Finding the share of In replaced by Al that gives InP (zinc blende) a chosen lattice parameter a

For InP (zinc blende), the lattice parameter a should reach 5.9907 Å, within 0.0200 Å. The task is to find the share of In replaced by Al at which this happens. Each run is a PBE calculation in CP2K 2026.2. Runs are possible only at the following settings: 0, 25, 50, 75 and 100 %.

The first calculation is at 100 %. The result is 5.5108 Å. The first result, taken at the outermost setting, was under the target. The search can only move one way from there, so 50 % followed, giving 5.7350 Å. The last change helped, but the target is still not met. The next setting, 0 %, goes further in the same direction. It gives 5.9769 Å. This is within the tolerance. The search is complete.